The biaxial strain in the (0001) plane is adjusted until the minimum direct gap of PbSb2O6 (P-31m) lies within 0.020 eV of 2.360 eV. Each run uses LDA as implemented in CP2K. The available runs cover the settings -4.5, -3, -1.5 and 0 %. No other setting can be run.

The search begins at 0 %, which gives 2.019 eV.

The first run was made at an extreme setting. Its result was too low. This left only the settings on one side as candidates. The next choice was -3 %, which gave 2.357 eV. With this result, the target of 2.360 eV is met within the tolerance. The search is complete.